The question here is at which shear strain between [0001] and [11-20] the Fermi velocity of MoN (NiAs type) comes to 6.826 ×10⁵ m/s, to within 0.010 ×10⁵ m/s. Calculations with PBEsol in Quantum ESPRESSO 7.5 are used to find it. We are restricted here to a fixed set of settings, namely 0, +1.5, +3 and +4.5 %.

At 0 %, the first calculation yields 7.021 ×10⁵ m/s. Too high at the first, end-of-range setting. That leaves settings on one side only. The next, +3 %, gives 6.931 ×10⁵ m/s. The direction was right, but the target is not yet reached. Going on to +4.5 %, we obtain 6.824 ×10⁵ m/s. The result is within the tolerance of the target value, so no further runs are needed. In total the search took three runs. An interpolation between the runs places 6.826 ×10⁵ m/s exactly at about +4.47 %.